For Na2MgSe2 (Ibam), the strain along [001] under uniaxial stress is to be found at which the volume per atom equals 23.752 Å³ within 0.030 Å³. To this end, a series of calculations is performed in SIESTA with LDA. Runs were possible at -2.4, -1.2, 0, +1.2 and +2.4 % only, and the discussion below is confined to these settings.

A first run is made at −1.2 %, yielding 23.932 Å³. At −2.4 %, the calculation gives 23.767 Å³. This setting was selected because the preceding value was too high and because stretching a crystal usually gives it more volume. This is sufficiently close to the target value of 23.752 Å³, and the search ends here.